We look for a crystal among 16 indium-doped crystals with a change in volume per atom of 2.17 %. A result within 0.10 % counts. Each candidate is calculated on its own with PBEsol in VASP.

The table below lists the distance to the site's neighbours of each candidate. These values come from earlier calculations.

<table>
<tr><th>candidate</th><th>crystal structure</th><th>defect</th><th>mean distance to neighbours (Å)</th></tr>
<tr><td>Zn2CdSe3</td><td>P3m1</td><td>In-doped, cell of 24 atoms</td><td>2.660</td></tr>
<tr><td>MgCd4O5</td><td>C2/m</td><td>In-doped, cell of 30 atoms</td><td>2.222</td></tr>
<tr><td>SiC</td><td>P6_3mc</td><td>In-doped, +1% biaxial strain in the (0001) plane, cell of 32 atoms</td><td>2.120</td></tr>
<tr><td>ZrHfO4</td><td>P2_1/m</td><td>In-doped, cell of 24 atoms</td><td>2.219</td></tr>
<tr><td>MgCu2</td><td>R-3m</td><td>In-doped, −1.5% biaxial strain in the (111) plane, cell of 24 atoms</td><td>2.903</td></tr>
<tr><td>Mg3Pb3SeS5</td><td>P3m1</td><td>In-doped, cell of 48 atoms</td><td>2.884</td></tr>
<tr><td>AlN</td><td>rock salt</td><td>In-doped, cell of 54 atoms</td><td>2.150</td></tr>
<tr><td>ZrBeSi</td><td>P6_3/mmc</td><td>In-doped, cell of 24 atoms</td><td>2.275</td></tr>
<tr><td>AlGa3O6</td><td>R3</td><td>In-doped, cell of 40 atoms</td><td>2.127</td></tr>
<tr><td>Al2O3</td><td>R-3c</td><td>In-doped, cell of 40 atoms</td><td>2.114</td></tr>
<tr><td>Mg4ZnO5</td><td>Immm</td><td>In-doped, cell of 50 atoms</td><td>2.208</td></tr>
<tr><td>SiGeSn</td><td>Cm</td><td>In-doped, cell of 24 atoms</td><td>2.605</td></tr>
<tr><td>BeAu</td><td>P2_13</td><td>In-doped, cell of 32 atoms</td><td>2.696</td></tr>
<tr><td>MgZnSiO4</td><td>I2_12_12_1</td><td>In-doped, cell of 28 atoms</td><td>2.182</td></tr>
<tr><td>PtBi2</td><td>P31m</td><td>In-doped, cell of 27 atoms</td><td>2.766</td></tr>
<tr><td>Cd5HgS6</td><td>Pm</td><td>In-doped, cell of 24 atoms</td><td>2.517</td></tr>
</table>

Earlier results for indium-doped crystals show a trend. Those with a larger distance to the site's neighbours mostly have a smaller change in volume per atom. I used this to choose the next candidate.

The search begins with In-doped Mg3Pb3SeS5. Its change in volume per atom is -0.60 %.

Since the result is too low, we look for a smaller distance to the site's neighbours. In-doped MgCd4O5 has 2.222 Å. Its result is 0.69 %.

That value is too low. We move to a smaller distance to the site's neighbours and take In-doped Al2O3, whose distance to the site's neighbours is 2.114 Å. The result is 2.96 %.

From the last two results, a straight line suggests a distance to the site's neighbours near 2.152 Å. We take In-doped AlN, whose distance to the site's neighbours is 2.150 Å. The result is 2.19 %.

This is within the tolerance of the target. So this is the crystal we were looking for.